# Adjustment of pressure to reach a specified mean nearest-neighbour distance for ZnCdTe2 (R3m)

The pressure at which the mean nearest-neighbour distance of ZnCdTe2 (R3m) reaches 2.680 Å, within 0.002 Å, is determined from PBE calculations performed with GPAW 26.7.0. Runs could be performed at 0, 0.5, 1 and 2 GPa only.

An initial run at 0 GPa yields 2.719 Å. 0.5 GPa was tried next, because the value so far was too high and pressure usually brings the atoms closer together. It gave 2.709 Å. A straight line through the last two runs reaches the target at about 1.95 GPa. The nearest available setting, 2 GPa, gives 2.680 Å. The result falls within the tolerance, and the search was terminated at this point.